Finding a crystal with a given volume per atom among crystals of space group P3m1

We search 9 crystals of space group P3m1 for a crystal whose volume per atom is 30.37 Å³ to within 0.40 Å³. Each candidate is calculated separately with r2SCAN+rVV10, using the unnamed plane-wave code. For all candidates, the mean atomic mass is known in advance:

```
candidate  mean atomic mass (u)
ZnCdO2                     52.4
CdGeCO                     53.3
ScInGe2S5                  51.7
GaAlN2                     31.2
Si3SnPbC3                  55.8
SrGeCO                     47.1
TaWC                      125.6
Zr2VCN2                    45.6
BiAsTe2                   134.8
```

The choice is guided by earlier results for crystals of space group P3m1, in which a higher mean atomic mass mostly goes with a larger volume per atom.

We start with Si3SnPbC3, which gives 15.99 Å³. Since the result is below the target, the next candidate should have a higher mean atomic mass. We choose BiAsTe2 (134.8 u), which gives 30.52 Å³. The result is within the tolerance, so this is the crystal we were looking for.